# Locating a crystal with a given maximum zone-centre phonon frequency without LO shift among crystals of three elements

Using SevenNet-l3i5 in SevenNet 0.13.0, we calculate the maximum zone-centre phonon frequency without LO shift of 11 crystals of three elements one at a time until one comes to 635 cm⁻¹, within 20 cm⁻¹.

The following table collects the volume per atom of the candidates, as found in earlier calculations.

| candidate | volume per atom (Å³) |
|---|---|
| CaAl2Ga2 (C2/m) | 20.997 |
| CoNi2Pt (Pmmm) | 12.207 |
| VWN2 (Pmm2) | 9.676 |
| CrMoC2 (Pmm2) | 9.480 |
| TaIn6Mo (P4/mmm) | 20.666 |
| ScAl5N6 (R3) | 11.195 |
| CrGe2Se3 (Immm) | 21.252 |
| AgHgN (P-6m2) | 19.577 |
| LiPtGe2 (Pnnm) | 16.281 |
| CuAuSn8 (C222) | 25.475 |
| La4Te3N2 (Pnnm) | 30.601 |

We choose with a rule drawn from earlier results for crystals of three elements: a larger volume per atom mostly means a lower maximum zone-centre phonon frequency without LO shift. For the first candidate, CaAl2Ga2, the calculation gives 364 cm⁻¹. That is too low, so next we take a crystal with a smaller volume per atom: CoNi2Pt, whose volume per atom is 12.207 Å³. It gives 250 cm⁻¹. Here the rule of thumb fails, since CoNi2Pt moves the result away from the target. We bear in mind that the volume per atom is not all that counts and continue. To bring the value up, we pick CrMoC2, whose volume per atom of 9.480 Å³ is smaller. This yields 627 cm⁻¹. The result for CrMoC2, 627 cm⁻¹, lies within the tolerance, so we stop here.